A search among crystals of space group P4/mmm for a chosen volume per atom

Using PBE+D4 in CP2K 2026.2, I calculated the volume per atom for one candidate at a time, to find which of 9 crystals of space group P4/mmm reaches 26.21 Å³ within 0.50 Å³. The known values of mean atomic mass for the candidates are these:

| candidate | mean atomic mass (u) |
|---|---|
| KAgCl2 | 54.5 |
| Rb2MgZnF6 | 37.5 |
| Rb2NaBiF6 | 51.7 |
| NaCaO2 | 23.8 |
| CuSe3 | 75.1 |
| InCdTeSe | 108.5 |
| CaF2 | 26.0 |
| ZnCdO2 | 52.4 |
| Rb2SrZnF6 | 43.8 |

For crystals of space group P4/mmm, earlier results indicate that the volume per atom is mostly larger where the mean atomic mass is higher. The choice of candidates followed this.

The search began with Rb2SrZnF6, which gave 18.54 Å³.

Since this falls short of the target, I turned to a crystal with a higher mean atomic mass, namely CuSe3 (75.1 u), and obtained 20.91 Å³.

The result being too low, the next candidate was InCdTeSe, which has a higher mean atomic mass (108.5 u). It gave 26.26 Å³.

The search can stop here, as this crystal matches the target value, 26.21 Å³.